### Adjustment of pressure to set the lattice parameter c of Ge2SeS (R-3m)

This section finds, by PBE calculations in CP2K, the pressure at which the lattice parameter c of Ge2SeS (R-3m) comes within 0.01 Å of 19.13 Å. Calculations are available only at 0, 0.5, 1 and 2 GPa.

The first run, at 0 GPa, gives 19.24 Å.

The result is too high. The next setting, 0.5 GPa, was taken on the side indicated by the fact that pressure usually shortens the lattice parameters. It gave 19.18 Å.

A straight line through the last two runs reaches the target at about 0.92 GPa. The nearest available setting is 1 GPa, which gives 19.13 Å.

This meets the target within the tolerance. No further runs were made.